We are given 12 crystals of two elements. We look for one whose refractive index equals 2.680 to within 0.060. Each candidate is calculated separately with PBE in Quantum ESPRESSO. All crystal structures had been optimized with PBEsol before the calculations.

We already know the minimum direct gap for every candidate from earlier calculations. They are collected in the following table.

```
candidate    structure  minimum direct gap (eV)
AgCl         rock salt                    3.211
CaF2          fluorite                    7.707
TiO2            rutile                    1.893
BeF2            rutile                    9.139
AlP        zinc blende                    3.224
SiC           wurtzite                    3.978
GaP        zinc blende                    1.888
GaN          NiAs type                    1.740
SrF2          fluorite                    7.164
CO2             P3_121                    6.444
TiO2          I4_1/amd                    2.482
ZrO2          I4_1/amd                    4.207
```

Earlier results for crystals of two elements show a trend. Those with a larger minimum direct gap mostly have a lower refractive index. We use this to guide the choice. We start with AlP. The calculation gives 2.851. We are above the target. We therefore move to a larger minimum direct gap. The candidate SiC has 3.978 eV and gives 2.649. This lies within the tolerance. The search therefore stops at this crystal.